**A wanted formation energy among crystals that contain rubidium**

The aim is to find, among 15 crystals that contain rubidium, one with a formation energy of -0.8828 eV/atom, to within 0.1000 eV/atom. Candidates are calculated one after another with RPBE, using SIESTA 5.4.2.

From previous calculations, the volumes per atom of the candidates are:

\begin{tabular}{lrr}
\hline
candidate & structure & volume per atom (Å³) \\
\hline
Rb4CuSbBr3 & P-6m2 & 50.115 \\
Rb5Au3 & P3m1 & 55.249 \\
RbC8 & Fddd & 14.088 \\
RbNiF3 & cubic perovskite & 14.722 \\
RbBa3 & P6\_3/mmc & 63.301 \\
Rb2PtCl6 & Fm-3m & 30.727 \\
CsRbPtCl6 & F-43m & 32.092 \\
RbPb2PBr2 & P-6m2 & 35.541 \\
Rb4CuBiBr3 & P-6m2 & 51.417 \\
RbLaSn2O6 & P4/mmm & 14.631 \\
RbLaTi2O6 & P4/mmm & 12.718 \\
RbKBa6 & P-6m2 & 62.044 \\
RbLaZr2O6 & P4/mmm & 14.815 \\
Rb5Ag3 & P3m1 & 57.046 \\
RbLaHf2O6 & P4/mmm & 14.559 \\
\hline
\end{tabular}

Among crystals that contain rubidium, a larger volume per atom has mostly gone with a higher formation energy in earlier results. The search uses this to pick candidates. The search begins with Rb2PtCl6, whose formation energy is -1.4587 eV/atom. Since the value lies below the target, we take RbPb2PBr2, whose volume per atom is larger at 35.541 Å³. Its result is -0.8821 eV/atom. This crystal is the one that was looked for, so the search stops here.